**Locating a crystal of specified effective hole mass among crystals of three elements**

This entry seeks a crystal with an effective hole mass of 0.527 mₑ, within 0.050 mₑ, among 11 crystals of three elements. Each candidate is calculated in turn with PW91, using VASP. Structural relaxation had been carried out earlier with PBEsol.

Values of the band gap from earlier calculations are given for each candidate in the table below.

```
candidate	band gap (eV)
Zn4SiS6 (Cc)	1.7
VGaC2 (P6_3mc)	0.4
Cd5Te4S (R3m)	0.4
Si3GeC2 (C222_1)	0.3
CaSeO4 (P6_222)	3.9
Cd5Te4Se (R3m)	0.5
Al3SbAs2 (P3m1)	0.8
ScAlO3 (R3c)	4.8
Al2CS (R3m)	0.9
LiGaS2 (P-3m1)	1.4
AlTlF4 (I4/mcm)	4.2
```

For crystals of three elements, earlier calculations indicate that the effective hole mass is mostly larger where the band gap is larger. The selection of candidates follows this trend.

CaSeO4 is taken first. Its effective hole mass is 3.572 mₑ.

The value lies above the target, so Si3GeC2, whose band gap of 0.3 eV is smaller, is calculated next, giving 0.381 mₑ.

From the last two results, a linear estimate suggests a band gap of about 0.5 eV. The remaining candidate nearest to this is Cd5Te4Se (0.5 eV), giving 0.151 mₑ.

With Cd5Te4Se, the search moves away from the target despite the rule of thumb, indicating that more than the band gap matters. With the result below the target, LiGaS2 follows, having a band gap of 1.4 eV, which is larger. Its result is 0.537 mₑ.

As the value meets the target of 0.527 mₑ within the tolerance, the search ends with this crystal.